### Searching crystals of space group R-3m for a target effective electron mass

We have 12 crystals of space group R-3m and want one whose effective electron mass is 0.493 mₑ, give or take 0.010 mₑ. We calculate the effective electron mass for one candidate after another with WC in FLEUR MaX-R8.1. Before these calculations, we relax the crystal structures with a different method, PBE. Earlier calculations tell us the minimum direct gap of all the candidates. Let us write them down.

| candidate | minimum direct gap (eV) |
|---|---|
| LiYF4 | 6.8 |
| Y2ScInN4 | 1.5 |
| Y2ScGaN4 | 1.4 |
| BaSrF4 | 6.6 |
| Cs2Ga2SO3 | 1.8 |
| SrMgS2 | 2.9 |
| Ca2PI | 1.9 |
| KYF4 | 7.2 |
| ZnGeN2 | 0.9 |
| YAlN2 | 2.1 |
| BaSrO2 | 2.6 |
| MgZnO2 | 2.7 |

We lean on a trend from earlier results. In crystals of space group R-3m, the ones with a larger minimum direct gap mostly show a larger effective electron mass, and that tells us where to look.

1. We try LiYF4 first and find 0.612 mₑ.
2. Too high. We move to a smaller minimum direct gap and take SrMgS2, whose minimum direct gap is 2.9 eV. It gives 0.438 mₑ.
3. Too low. We move to a larger minimum direct gap and take BaSrF4, whose minimum direct gap is 6.6 eV. It gives 0.498 mₑ.

This crystal fits 0.493 mₑ, and the search ends here after three runs.